## Screening films with (10-10) faces for a target surface energy

Using PET-OMat-S in UPET, candidates from 8 films with (10-10) faces are calculated one after another to find a surface energy of 2.22 J/m², within 0.07 J/m². The table below lists the mean nearest-neighbour distance for each candidate, taken from earlier calculations.

```
candidate        crystal structure    film  mean nearest-neighbour distance (Å)
Ir(10-10)                      hcp  11.8 Å                                 2.69
ReMo(10-10)                   R-3m   5.6 Å                                 2.66
NbW2(10-10)                  P-3m1   3.9 Å                                 2.52
TiAl3Ni2(10-10)              P-3m1   9.7 Å                                 2.48
LiZrTa(10-10)             P6_3/mmc  16.5 Å                                 2.74
Zr2TaC3(10-10)               P-3m1  11.2 Å                                 2.19
Na3P(10-10)               P6_3/mmc  12.8 Å                                 2.77
ZrHfC2(10-10)                 R-3m   4.7 Å                                 2.16
```

Guiding the choice is a trend seen in earlier results for films with (10-10) faces, where a larger mean nearest-neighbour distance mostly goes with a lower surface energy.

A first calculation, for LiZrTa(10-10), yields a surface energy of 1.39 J/m². With the result too low, NbW2(10-10) is chosen for its smaller mean nearest-neighbour distance of 2.52 Å. It yields 3.16 J/m². The last two results, joined by a straight line, point to a mean nearest-neighbour distance near 2.64 Å. Next is ReMo(10-10), whose mean nearest-neighbour distance of 2.66 Å is closest, and it gives 2.76 J/m². With the result too high, Ir(10-10) is chosen for its larger mean nearest-neighbour distance of 2.69 Å. It yields 2.21 J/m². Here the search stops, since this crystal meets the target within the tolerance.